This search goes through 8 films with (11-20) faces until one reaches a surface energy of 0.715 J/m² within 0.060 J/m². Calculations use PET-MAD-S 1.6 in UPET, one candidate at a time. Earlier calculations give the following values of mean nearest-neighbour distance for the candidates.

| candidate | crystal structure | film | mean nearest-neighbour distance (Å) |
|---|---|---|---|
| CoPtO2(11-20) | R-3m | 4.3 Å | 1.8767 |
| HfSiC2(11-20) | P6_3mc | 5.0 Å | 1.9045 |
| CaAlAs(11-20) | P3m1 | 7.9 Å | 2.6430 |
| Pb2TeSe(11-20) | R-3m | 9.0 Å | 2.9132 |
| Al3In2As2P3(11-20) | R3m | 6.1 Å | 2.3926 |
| AlIn3N4(11-20) | P3m1 | 8.6 Å | 2.0109 |
| Pb2SeS(11-20) | P3m1 | 10.4 Å | 2.7303 |
| Al2Ga2SbAs3(11-20) | R3m | 8.2 Å | 2.4601 |

In earlier results for films with (11-20) faces, the surface energy is mostly lower where the mean nearest-neighbour distance is larger. The search relies on this within these crystals.

For HfSiC2(11-20), the first candidate, the calculated surface energy is 1.826 J/m². Too high. The next candidate, Al2Ga2SbAs3(11-20), has a larger mean nearest-neighbour distance of 2.4601 Å and gives 0.685 J/m². The search therefore ends here, with this crystal as the one sought.